Goal: find among 11 crystals that contain zirconium a crystal whose formation energy is -0.5694 eV/atom, within 0.1000 eV/atom. Each candidate was calculated separately with RPBE in SIESTA 5.4.2.

Earlier calculations had given the mean nearest-neighbour distance for every candidate, as shown in the following table.

```
candidate  structure  mean nearest-neighbour distance (Å)
ZrTiSiGe          Pm                                2.625
ZrTiO4        Pmc2_1                                1.919
ZrHfO4        Pmc2_1                                2.010
ZrNiGe2       Pmn2_1                                2.543
ZrHfSi4         F222                                2.662
Mg2ZrTiO6       Amm2                                1.946
ZrP         P6_3/mmc                                2.634
ZrW2Mo          P2/m                                2.782
ZrSi2SnO8       Immm                                1.876
ZrN        rock salt                                2.312
Sr2ZrTiO6     P4/mmm                                2.169
```

Among crystals that contain zirconium, a larger mean nearest-neighbour distance had mostly gone with a higher formation energy in earlier results, and we chose candidates accordingly.

First calculated was ZrP, with a formation energy of -1.4133 eV/atom. Too low. The next candidate, ZrW2Mo, had a larger mean nearest-neighbour distance of 2.782 Å and came out at 0.0882 eV/atom. The last two results, on a straight line, pointed to a mean nearest-neighbour distance of about 2.717 Å. Among those left, ZrHfSi4 (2.662 Å) was nearest. Its result was -0.5030 eV/atom. It was within the tolerance, so this crystal was the one sought and the search stopped.